# Selecting one of the crystals that contain boron by its minimum direct gap

I am looking for a crystal among 10 crystals that contain boron whose minimum direct gap is 5.84 eV, give or take 0.10 eV. Each candidate is calculated separately with RPBE in VASP 6.6.1. I collected the mean nearest-neighbour distance of the candidates from earlier calculations in the following table.

| candidate | structure | mean nearest-neighbour distance (Å) |
|---|---|---|
| B2PN | P-4m2 | 1.7510 |
| AlBN2 | P-4m2 | 1.7123 |
| AlBP2 | P3m1 | 2.1055 |
| AlBO3 | R-3c | 1.5075 |
| GaBSbP | P3m1 | 2.1812 |
| Al2BP3 | I-4m2 | 2.2306 |
| B2PN | P3m1 | 1.7093 |
| AlBAs2 | P3m1 | 2.2184 |
| B2SbAs | R3m | 2.1483 |
| GaBO3 | R-3c | 1.5235 |

Earlier results for crystals that contain boron show that those with a larger mean nearest-neighbour distance mostly have a smaller minimum direct gap. This relation guides the choice among the candidates.

1. The first candidate is B2SbAs, with a minimum direct gap of 1.18 eV.
2. Since the result is below the target, I picked a crystal with a smaller mean nearest-neighbour distance: AlBO3, at 1.5075 Å. It gives 5.91 eV.

That matches the target of 5.84 eV, and the search ends after two runs.